Which of 13 crystals that contain aluminium has a band gap of 3.70 eV, within 0.10 eV? Candidates are calculated one by one, using PBE in CP2K.

The formation energy of each candidate is known from earlier calculations and is listed below.

| candidate | structure | formation energy (eV/atom) |
|---|---|---|
| Al5Sb2As3 | R3m | -0.324 |
| AlGa2P2N | Imm2 | -0.444 |
| AlBiO4 | P6_3mc | -1.266 |
| NbAlW3N5 | P3m1 | -0.444 |
| AlGaBi2O6 | R-3 | -1.609 |
| Al3SiB5 | Amm2 | 0.160 |
| Al2GaSbAs2N2 | P3m1 | -0.020 |
| LiZnAl | P4mm | -0.001 |
| CaAl8CdCo2 | Cmmm | -0.259 |
| ScAl2GaN4 | P-42m | -1.189 |
| Al9AgIrRu | P4mm | -0.229 |
| AlGaB4As6 | Cm | 0.027 |
| LaScAl2O6 | P2_1/c | -3.036 |

Earlier results for crystals that contain aluminium show that those with a higher formation energy mostly have a smaller band gap. This guides the choice of candidates.

The first candidate is Al5Sb2As3, with a band gap of 0.50 eV. This is below the target, so a crystal with a lower formation energy was chosen next: LaScAl2O6, whose formation energy is -3.036 eV/atom. It gives 3.65 eV. This crystal meets the requirement, and no further candidates need checking.